### Finding the share of Cd replaced by Mg that gives CdO (rock salt) a specified transverse speed of sound

At which share of Cd replaced by Mg does the transverse speed of sound of CdO (rock salt) come to 3.4 km/s, within 0.2 km/s? Calculations with r2SCAN, carried out in VASP, are used to answer this. The settings for which runs can be made are limited to 0, 25, 50, 75 and 100 %. Values between or beyond these cannot be calculated.

The initial calculation at 75 % yields 4.5 km/s. The result lies above the target, and one run alone does not indicate the direction of change. A second run at 25 % gives 3.0 km/s.

Drawing a straight line through the last two points puts the target near 38 %. The next run is therefore made at 50 %, the nearest available setting, and gives 3.5 km/s. The target is thus met within the tolerance, and the search concludes after three runs.